### Crystals that contain tantalum: picking a crystal by its mean nearest-neighbour distance

Which of 13 crystals that contain tantalum has a mean nearest-neighbour distance of 2.4288 Å, within 0.0200 Å? You calculate the mean nearest-neighbour distance for one candidate at a time with optB88-vdW in CP2K 2026.2. Here is the known mean atomic mass of each candidate.

| candidate | mean atomic mass (u) |
|---|---|
| TaReS4 (P-6m2) | 82.57 |
| Ta3Mo2 (R-3m) | 146.95 |
| NaLiTaNbS6 (R3) | 49.61 |
| TaW2N3 (R32) | 98.44 |
| TaNbW2S8 (P1) | 74.83 |
| TaW3Si5 (Cm) | 96.99 |
| TaW2MoTe8 (Pmm2) | 138.78 |
| TaW3Te2Se6 (P-6m2) | 121.79 |
| ScTaO4 (P-4m2) | 48.32 |
| TaAs (WC type) | 127.94 |
| Ta2NbReSe8 (P3m1) | 106.07 |
| TaMoTe2S2 (P3m1) | 99.37 |
| TaW2MoSe8 (Pmm2) | 106.36 |

Past results for crystals that contain tantalum guide the search. In these crystals a higher mean atomic mass mostly means a larger mean nearest-neighbour distance.

You start with NaLiTaNbS6, which gives 2.3880 Å. Too low, so you choose TaNbW2S8, whose mean atomic mass is higher at 74.83 u. The calculation gives 2.4363 Å. With 2.4363 Å, TaNbW2S8 is close enough to 2.4288 Å, and you stop after two runs.